### Selection among crystals that contain arsenic by maximum zone-centre phonon frequency without LO shift

From a set of 16 crystals that contain arsenic, a crystal with a maximum zone-centre phonon frequency without LO shift of 488.9 cm⁻¹ is sought, with a tolerance of 20.0 cm⁻¹. The maximum zone-centre phonon frequency without LO shift is computed for one candidate at a time using r2SCAN in the unnamed plane-wave code.

Earlier calculations provide the mean nearest-neighbour distance for every candidate, as summarised in the following table.

```
candidate,structure,mean nearest-neighbour distance (Å)
In4AsP3,R3m,2.5669
GaAs,rock salt,2.6637
InAs,zinc blende,2.6454
GaIn5As6,P3m1,2.5956
In3AsN2,I-4m2,2.2703
InAs,wurtzite,2.6431
Al3AsN2,I-4m2,2.0202
ZnSnAs2,I-42d,2.5052
Al4AsP3,R3m,2.3805
AlIn2As3,Imm2,2.5181
In3AsP2,I-4m2,2.5773
GaIn3As4,P3m1,2.5722
Al3InAs4,P-43m,2.4869
Ga4AsP3,R3m,2.3692
B4AsP3,R3m,1.9701
In3Sb2As,I-4m2,2.7564
```

Among crystals that contain arsenic, a larger mean nearest-neighbour distance has mostly been found together with a lower maximum zone-centre phonon frequency without LO shift in earlier results, and the search is directed accordingly.

Starting with ZnSnAs2, the result obtained is 236.0 cm⁻¹. The value lies below the target. The search therefore moves to In3AsN2, whose mean nearest-neighbour distance of 2.2703 Å is smaller, and obtains 485.7 cm⁻¹. With this result the search is complete after two runs. The crystal matches 488.9 cm⁻¹ within the tolerance.